Determination of the biaxial strain in the (0001) plane that yields a target mean nearest-neighbour distance in Li3P (P6_3/mmc)

The aim is to identify the biaxial strain in the (0001) plane for which Li3P (P6_3/mmc) exhibits a mean nearest-neighbour distance of 2.5097 Å within 0.0020 Å. The calculations employ PBEsol as implemented in GPAW 26.7.0. The set of settings at which runs were possible comprises 0, +1, +2 and +3 % and no others.

An initial calculation at 0 % yields 2.4754 Å. The current value is too low. As stretching a crystal usually moves its atoms apart, the appropriate next setting is +2 %, for which the calculation returned 2.5020 Å. From a linear estimate through the last two points, the target is expected near +2.6 %. We therefore run at +3 %, the closest available setting, and obtain 2.5100 Å. The value thus meets the target of 2.5097 Å within the stated tolerance, and the search ends here after three runs.

The table below lists each of the runs discussed, in the order of execution.

| strain (%) | mean nearest-neighbour distance (Å) |
|---|---|
| 0 | 2.4754 |
| 2 | 2.5020 |
| 3 | 2.5100 |